Using SevenNet-0 in SevenNet, I calculated the Debye temperature for one candidate at a time, to find which of 11 crystals of space group Pmn2_1 reaches 321.7 K within 9.0 K. For each candidate, the mean nearest-neighbour distance has been calculated previously and is given in the following table.

| candidate | mean nearest-neighbour distance (Å) |
|---|---|
| LaYSc2O6 | 2.1538 |
| TaNbO4 | 2.0037 |
| Mo2AsP | 2.4938 |
| CoIrSi2 | 2.3579 |
| CoPtSiGe | 2.3649 |
| CoRuSiGe | 2.3796 |
| CdCu2SiO4 | 1.8122 |
| TaRuO4 | 1.9440 |
| NbHN | 1.8055 |
| Mg2TeSe | 2.6571 |
| TaIrO4 | 1.9702 |

Earlier results for crystals of space group Pmn2_1 show that those with a larger mean nearest-neighbour distance mostly have a lower Debye temperature. I used this to guide the choice of candidates.

The first candidate was TaRuO4, for which the Debye temperature came out as 394.7 K. That is too high, so I took a crystal with a larger mean nearest-neighbour distance next: LaYSc2O6, with a mean nearest-neighbour distance of 2.1538 Å. It gave 519.2 K. With LaYSc2O6 the result moved the wrong way, contrary to expectation from the mean nearest-neighbour distance. Other factors evidently play a part, and I carried on with the search. To bring the value down, the next crystal needed a larger mean nearest-neighbour distance. I took Mg2TeSe, with 2.6571 Å, and the result was 212.0 K. From a linear estimate through the last two results, a mean nearest-neighbour distance of about 2.4774 Å would be needed. The nearest candidate left was Mo2AsP, at 2.4938 Å, giving 326.1 K. This is the crystal sought. The search took four runs in total.